To find which of 11 crystals that contain scandium had a bulk modulus of 137.89 GPa (tolerance 5.00 GPa), I calculated the bulk modulus candidate by candidate using SevenNet with SevenNet-l3i5. Earlier calculations had given the volume per atom for every candidate, listed below.

```
candidate            volume per atom (Å³)
Sc3AlO6 (R32)                       11.12
La2ScAlO6 (P4/mmm)                  12.30
ScGaSnO5 (P2/m)                     12.94
Sc4Al2GaInN8 (Cmmm)                 10.84
ScAlAs2 (P4/mmm)                    19.94
Sc3In5N8 (P222)                     15.46
Sr4ScNbO8 (C2/m)                    15.19
CaSc2HfO6 (R3)                      12.75
ScZrHf3AlN2 (P3m1)                  16.68
Sc2Ge3Te3Se3 (C2/m)                 25.61
Sc4AlGa3In2N10 (Cm)                 11.05
```

In earlier results for crystals that contain scandium, the bulk modulus was mostly lower when the volume per atom was larger, which I used to pick the next candidate.

The first candidate was La2ScAlO6, and its bulk modulus came out as 176.31 GPa. Too high, so I moved to a larger volume per atom and tried Sc3In5N8, whose volume per atom is 15.46 Å³. The result was 126.13 GPa. Joining the last two results with a straight line gave about 14.72 Å³ for the volume per atom needed. I picked Sr4ScNbO8 (15.19 Å³), the nearest one left, and got 114.84 GPa. The step to Sr4ScNbO8 led away from the target, against expectation, so the volume per atom did not tell the whole story. The search continued. Since the value was too low, I went for ScGaSnO5, with a smaller volume per atom of 12.94 Å³. It came out at 136.19 GPa. The result was within the tolerance, so the search among the crystals ended here after four runs.